Here the question is which crystal among 9 crystals that contain arsenic reaches a band gap of 0.696 eV, within 0.040 eV. We calculate the band gap candidate by candidate with PBE in CP2K. The structures entering these calculations come from an earlier relaxation with PBEsol.

The following table shows the known mean atomic mass of all candidates.

<table>
<tr><th>candidate</th><th>structure</th><th>mean atomic mass (u)</th></tr>
<tr><td>NbSiAs</td><td>P4/nmm</td><td>65.3</td></tr>
<tr><td>BaSrHgAs2</td><td>P3m1</td><td>115.1</td></tr>
<tr><td>B3SbAs2</td><td>P3m1</td><td>50.7</td></tr>
<tr><td>Al2Ga3InAs4P2</td><td>Cm</td><td>61.6</td></tr>
<tr><td>InAsO4</td><td>P3_121</td><td>42.3</td></tr>
<tr><td>Mn2CuAgAs2</td><td>P-4m2</td><td>71.9</td></tr>
<tr><td>GaIn2SbAs2</td><td>P3m1</td><td>95.2</td></tr>
<tr><td>Al6Sb3As2P</td><td>P3m1</td><td>59.0</td></tr>
<tr><td>GaAs</td><td>zinc blende</td><td>72.3</td></tr>
</table>

We can guide the search with a trend seen in earlier results for crystals that contain arsenic: where the mean atomic mass is higher, the band gap is mostly smaller. The calculation for BaSrHgAs2, our first candidate, yields 0.000 eV. The result lies below the target. Following the rule of thumb, we pick a crystal whose mean atomic mass is lower, namely GaIn2SbAs2 (95.2 u), and obtain 0.000 eV. Too low. A crystal with a lower mean atomic mass should bring us closer, so we try Mn2CuAgAs2 with 71.9 u, which gives 0.000 eV. Since we are below the target, the next candidate should have a lower mean atomic mass. We choose B3SbAs2, whose mean atomic mass is 50.7 u, and get 0.703 eV. This is the crystal we wanted, found after four runs.